### Finding the biaxial strain in the (001) plane that gives ZrHfO4 (Pc) a chosen minimum direct gap

The question here is which biaxial strain in the (001) plane sets the minimum direct gap of ZrHfO4 (Pc) to 4.651 eV, within 0.004 eV, and we answer it with SCAN calculations in VASP. The crystal structures come from an earlier relaxation with r2SCAN. Only the settings -1, -0.5, 0, +0.5 and +1 % are open to calculation.

We start at 0 % and obtain 4.681 eV. Since the result is too high and one run does not fix the direction, a second run follows at -0.5 %. It gives 4.700 eV. A linear estimate from the last two runs places the target near +0.79 %. We run at +1 %, the closest setting available, and obtain 4.619 eV. From a linear estimate through the last two runs, the target lies at about +0.41 %. The closest setting we can use is +0.5 %, which gives 4.650 eV. With this value inside the tolerance, no further run is needed.